The goal is a band gap of 1.828 eV for AlInP2 (P-4m2), with a tolerance of 0.004 eV, and the setting we vary is the strain along [001] under uniaxial stress. Each run is an r2SCAN+rVV10 calculation in VASP 6.6.1. The set of possible runs is limited to -1, -0.5, 0, +0.5 and +1 %.

At 0 %, the first calculation comes out at 1.846 eV. We're above the target, and from one run we can't see which way to go. The next run, at -1 %, gives 1.888 eV. Using a straight line through the two latest runs, we'd expect the target at about +0.43 %. We run the nearest setting, +0.5 %, and get 1.826 eV. So the result falls within the tolerance, and the search is finished after three runs.

The table below gathers the runs we just walked through, listed in the order they were done.

```
strain (%)	band gap (eV)
0	1.846
-1	1.888
0.5	1.826
```